We search among 12 crystals that contain arsenic for one with a minimum optical phonon frequency of 37 cm⁻¹ within 2 cm⁻¹, computing one candidate after the other with PET-OMat-S in UPET. For each candidate, the table gives the volume per atom known from earlier calculations.

```
candidate	volume per atom (Å³)
Al2In4As3P3 (Cm)	25.84
BaSrIn4As4 (P-3m1)	30.31
AlGaInAs3 (Imm2)	25.54
AlIn2As2N (Imm2)	21.90
AlGa2As2N (Imm2)	18.69
Al3GaSb2As2 (P-4m2)	26.69
In3As2P (Imm2)	28.55
In4As3P (P3m1)	28.85
TiInAs2 (P3m1)	27.11
FeAsO4 (Cmcm)	12.18
Mg3Cu3As4 (P-43m)	20.27
CeAg2As2 (P-3m1)	22.26
```

Earlier results for crystals that contain arsenic show that those with a larger volume per atom mostly have a lower minimum optical phonon frequency. We use this to guide the choice. The first candidate is CeAg2As2, and its minimum optical phonon frequency comes out as 70 cm⁻¹. The result exceeds the target. Next comes In4As3P, whose volume per atom is larger at 28.85 Å³, and it yields 36 cm⁻¹. With this the target 37 cm⁻¹ is reached, and this crystal is our answer. The search uses two runs.